Which biaxial strain in the (001) plane brings the effective hole mass of SiSe2 (Ibam) to 1.251 mₑ, within 0.010 mₑ? Calculations with r2SCAN+rVV10, done in VASP, settle this. The choice of setting is limited to -1.5, -0.75, 0, +0.75 and +1.5 %.

Run 1 is at 0 %. It gives 1.278 mₑ. Too high. With one run, the way to go is unclear. The second run, at +1.5 %, gives 1.378 mₑ. Drawing a straight line through the last two results points to about −0.41 %. The next run is at −0.75 %, the nearest possible. It gives 1.229 mₑ. The search ends without a match. The target 1.251 mₑ lies between the results for −0.75 % and 0 %. These are neighbouring settings. Both results miss the tolerance. Setting −0.75 % comes closest, at 1.229 mₑ. Linear interpolation gives about −0.41 %.